### Which of the crystals that contain oxygen has the wanted density

Using SevenNet-0 in SevenNet, we calculate the density of 11 crystals that contain oxygen one by one until a value of 6.64 g/cm³, within 0.20 g/cm³, is found. Before the search begins, the mean atomic mass is known for all candidates. The values are listed below.

| candidate | structure | mean atomic mass (u) |
|---|---|---|
| MgTiO3 | R32 | 24.0 |
| Mg3Cu5O8 | Pm | 32.4 |
| TiSi3O8 | P-4 | 21.7 |
| ZrSiO4 | Pmma | 30.6 |
| Ca2Ti2SO5 | Amm2 | 28.8 |
| Nb3VO8 | Immm | 38.1 |
| MgTi2O5 | Cmcm | 25.0 |
| KBa4P3O | I4/mcm | 77.5 |
| Hf3SnO8 | P3m1 | 65.2 |
| Ba3CdSb2O9 | P-3m1 | 60.8 |
| HfSi2SnO8 | I-4 | 40.1 |

The search is guided by a trend seen in earlier results for crystals that contain oxygen, namely that those with a higher mean atomic mass mostly also have a higher density. For Nb3VO8, the first candidate, the calculation yields 5.20 g/cm³. Since the value is too low, we choose Ba3CdSb2O9, which has a higher mean atomic mass of 60.8 u. The calculation yields 6.71 g/cm³. The result agrees with the target within the tolerance, so the search ends with this crystal.